At which biaxial strain in the (001) plane does the mean nearest-neighbour distance of KTaO3 (cubic perovskite) reach 2.14 Å, to within 0.01 Å? Calculations with PBEsol in GPAW 26.7.0 are used to find out. Only the settings -2.4, -1.2, 0, +1.2 and +2.4 % are available for calculation.

The search starts at 0 %. The result there is 2.16 Å. So far the result is too high. Given that stretching a crystal usually moves its atoms apart, the setting on the side indicated is -2.4 %, and it yields 2.12 Å. Drawing a straight line through the last two results, we expect the target at about -1.2 %. The nearest setting we can use is -1.2 %. It gives 2.14 Å. That is close enough to the target to count, and the search ends here.